Question: at which biaxial strain in the (001) plane does the density of SiGe7 (P-43m) reach 5.101 g/cm³, within 0.005 g/cm³? We answer this with Tersoff calculations in LAMMPS 22 Jul 2025. Only the settings -1.5, -1, -0.5 and 0 % are available for runs.

Run 1 is at 0 % and gives 4.998 g/cm³. The last result is too low. The relevant physics is that stretching a crystal usually lowers its density. -0.5 % lies on the side this suggests. Its result is 5.032 g/cm³. The last two runs suggest, by a straight line, a setting of about -1.51 %. The closest we can use is -1.5 %. It gives 5.099 g/cm³. At -1.5 %, the result of 5.099 g/cm³ is close enough to 5.101 g/cm³. We stop here after three runs.